# Transverse speed of sound screening across crystals that contain aluminium

Sought: a crystal, out of 10 crystals that contain aluminium, whose transverse speed of sound is within 0.1 km/s of 4.4 km/s. Method: PET-OMat-S. Program: UPET 0.3.1. One candidate per run. The volume per atom of each candidate, known from earlier calculations, is listed below.

\begin{tabular}{lr}
\hline
candidate & volume per atom (Å³) \\
\hline
Al3Co2 (P-3m1) & 13.66 \\
MnAl (P4/mmm) & 13.29 \\
Al4CoNiPt2 (I4mm) & 13.42 \\
AlGa3Au2P6 (Cm) & 20.95 \\
AlGa2Sb2As (P3m1) & 27.76 \\
Li2AlGaTe2Se2 (P1) & 27.09 \\
ZnAlSbSe (R3m) & 27.10 \\
AlAgTeS (I2\_12\_12\_1) & 26.27 \\
LaAlO3 (cubic perovskite) & 11.06 \\
Mn2Al (I4/mmm) & 11.50 \\
\hline
\end{tabular}

In earlier results for crystals that contain aluminium, volume per atom and transverse speed of sound mostly move in opposite directions, with a larger volume per atom corresponding to a lower transverse speed of sound. Candidates are chosen accordingly.

1. First, Al3Co2 is calculated, giving 3.9 km/s.
2. Below target, so the next choice is LaAlO3, with a smaller volume per atom of 11.06 Å³. It yields 4.4 km/s.

With a deviation from 4.4 km/s inside the tolerance, this crystal is the one sought.